# Which of the crystals that contain vanadium has the density I was after

Here the goal is a density of 3.1 g/cm³, to within 0.3 g/cm³, among 14 crystals that contain vanadium. I did the calculations one by one with PBEsol in Quantum ESPRESSO.

The table below gives the known mean atomic mass of each candidate.

```
candidate       structure  mean atomic mass (u)
TiNb4VN6             Pmm2                 46.21
VTl3Se3S              R3m                116.63
Ti2Ta4NbVB8          C2/m                 65.62
VTl3Se4             I-43m                122.50
TiVWC              P6_3mc                 73.67
Rb2KVF6             Fm-3m                 37.50
HfVO4               P-4m2                 48.90
ZrVN               P4/nmm                 52.06
VOsSb        half-Heusler                120.98
Ta3V2C5              Immm                 70.48
VCrO3                 R3c                 30.19
V2C                 Fd-3m                 37.96
Mg3VN3               Cmcm                 23.70
V6FeNi               Pm-3                 52.52
```

Among crystals that contain vanadium, a higher mean atomic mass has mostly gone with a higher density in earlier results. I relied on that when picking candidates.

For Ta3V2C5, my first candidate, the density is 11.5 g/cm³. This is too high, so a crystal with a lower mean atomic mass is next: Mg3VN3, with 23.70 u. It gives 3.3 g/cm³. That matches 3.1 g/cm³, so this is the crystal I was after, found in two runs.